# The pressure needed for a given density of Zn4GaCdOs2 (R-3m)

For Zn4GaCdOs2 (R-3m), the question is which pressure gives a density of 13.02 g/cm³, with a tolerance of 0.05 g/cm³. The runs use PET-OMAD-S in UPET. Calculations are available only at 0, 4, 8 and 16 GPa.

The first run, at 0 GPa, gives 11.97 g/cm³. So far the value is too low. It is known that pressure raises the density, and this points to 4 GPa as the next setting. The calculation there gives 12.27 g/cm³. On a straight line through the last two runs, the target falls at roughly 14.0 GPa. The next run is therefore at 16 GPa, which gives 13.03 g/cm³. The result is within the tolerance, and with that the search is complete after three runs.